# Selection of a crystal by density among crystals of space group Fmmm

The task is to find which of 13 crystals of space group Fmmm has a density of 2.12 g/cm³, within 0.40 g/cm³. The density is calculated for one candidate at a time with PBE in the unnamed plane-wave code. Candidates and their known mean atomic masses:

| candidate | mean atomic mass (u) |
|---|---|
| Ba | 137 |
| Ti2W3 | 129 |
| WMo2Ge6 | 90 |
| Rb | 85 |
| Te | 128 |
| BaCd3Se4 | 99 |
| Ta | 181 |
| WSe2 | 114 |
| Sc | 45 |
| TiMo2Ge6 | 75 |
| Co | 59 |
| MgSi3N2 | 23 |
| Al2O | 23 |

In earlier results for crystals of space group Fmmm, mean atomic mass and density mostly increase together. Candidates are chosen accordingly. The search starts with Ta, which gives 16.36 g/cm³. The result exceeds the target. The next candidate has a lower mean atomic mass: Sc (45 u), which gives 2.97 g/cm³. Above target. Next is MgSi3N2, with a lower mean atomic mass (23 u). Result: 2.10 g/cm³. With this result the target of 2.12 g/cm³ is met. This is the crystal sought.